Which biaxial strain in the (0001) plane brings the mean nearest-neighbour distance of BiSe (P-3m1) to 2.943 Å, within 0.001 Å? Calculations with PBE+D3(BJ), carried out in VASP, settle this. The settings open to calculation are -1, -0.5, 0, +0.5 and +1 %.

The first run, at 0 %, gives 2.935 Å. At this stage the value is too low. Because stretching a crystal usually moves its atoms apart, the search moves to +1 %. The result is 2.943 Å. This lies within the tolerance. The search ends here.